Calculations with DD-RSH-CAM in the unnamed code were used to find the pressure at which the minimum direct gap of Se2C (rutile) is 3.55 eV, within 0.10 eV. The structures had been relaxed with HSE06+D3 beforehand. There are no runs outside 0, 1, 2, 3 and 4 GPa, so intermediate settings cannot be checked.

At 4 GPa the result is 2.62 eV.

Result of the first run is too low, and it was taken at the outermost setting. The search therefore continues on the only side left, with 2 GPa, giving 3.14 eV.

The last two runs, joined by a straight line, reach the target at roughly 0.4 GPa. At 0 GPa, the nearest possible setting, the result is 4.54 eV.

A straight line through the last two runs hits the target at about 1.4 GPa. The nearest available setting is 1 GPa, which gives 3.59 eV.

This meets the target within the tolerance. Total: four runs.